There are 13 crystals of space group Cm to choose from. The aim is an effective hole mass of 0.751 mₑ, within 0.030 mₑ. Candidates are calculated one after the other with r2SCAN in the unnamed plane-wave code.

We already have the band gap of each candidate from earlier calculations. The values are as follows.

| candidate | band gap (eV) |
|---|---|
| Mg5HgSe2S4 | 2.1 |
| Al4GaAs5 | 1.8 |
| In5BP6 | 0.9 |
| AlGa3B2P6 | 1.2 |
| Lu3YO6 | 4.7 |
| AlGa3In2P6 | 0.8 |
| Y2ScInN4 | 1.4 |
| Cu2AgC3S3N3 | 2.4 |
| Al3InSbAs3 | 1.2 |
| LuY3O6 | 4.7 |
| Zn3Ga3Sb2AsS3 | 0.6 |
| Na4Mg4SbP3 | 0.7 |
| Zn3Cd2Se2S3 | 1.8 |

Earlier results for crystals of space group Cm show a pattern. Those with a larger band gap mostly have a larger effective hole mass. This guides our choice among them.

Zn3Cd2Se2S3 is the first candidate. It gives an effective hole mass of 0.332 mₑ. The value is too low. We therefore choose a crystal with a larger band gap. That crystal is Lu3YO6, with 4.7 eV. It gives 0.963 mₑ. The result is too high. The search moves to a smaller band gap. The next candidate is Cu2AgC3S3N3, at 2.4 eV. It yields 0.753 mₑ. This is within the tolerance of the target. This crystal is the one we were looking for.